Screening crystals of three elements by volume per atom

We look for a volume per atom of 13.1 Å³, within 1.0 Å³, among 12 crystals of three elements. One crystal is calculated at a time. The method is PET-MAD-S 1.6, and the program is UPET. The mean atomic mass is already known for each candidate. It is listed below.

```
candidate  structure  mean atomic mass (u)
GaIn3Te4        Cmcm                 115.6
Sc3AlN4        P-6m2                  27.2
Sr4PdPb       Pmn2_1                 110.7
HfTiSi4         Amm2                  56.4
Cu4SnN4        P-43m                  47.7
ZnPbTe2        P-4m2                 131.9
Ti3VSi4         Pmmm                  38.4
AlIn5Sb6       P-4m2                 111.0
TiWN2           Pmm2                  64.9
Ta4SeS          P4mm                 139.1
Li4InGe        P-6m2                  35.9
GaAl3N4           Cm                  25.8
```

Among crystals of three elements, a higher mean atomic mass usually goes with a larger volume per atom. The search uses this to pick the next candidate.

The first candidate is GaAl3N4. Its volume per atom comes out as 10.7 Å³.

This lies below the target. Next is Ti3VSi4, whose mean atomic mass is higher, at 38.4 u. Its result is 14.0 Å³.

This matches the target of 13.1 Å³ within the tolerance. The search ends with this crystal.